Here the thickness of a film with (10-10) faces is varied until the surface energy of Zr2AlC (P6_3/mmc) comes to 2.276 J/m², allowing 0.006 J/m² either way. Each run is a PBEsol calculation in Quantum ESPRESSO. Of all the settings one might want, only 5.7, 8.5, 11.4 and 14.2 Å can actually be computed.

A first run at 14.2 Å comes out at 2.384 J/m².

At an end of the range, the first value was too high. There is nothing further out to try, so the search steps inward to 11.4 Å, where the value is 2.378 J/m².

The last step went the right way but not far enough, so the next run is at 8.5 Å, further on. It gives 2.311 J/m².

Still short of the target, though moving the right way, so I continued to 5.7 Å, which gives 2.273 J/m².

That falls within the tolerance around the target, which ends the search.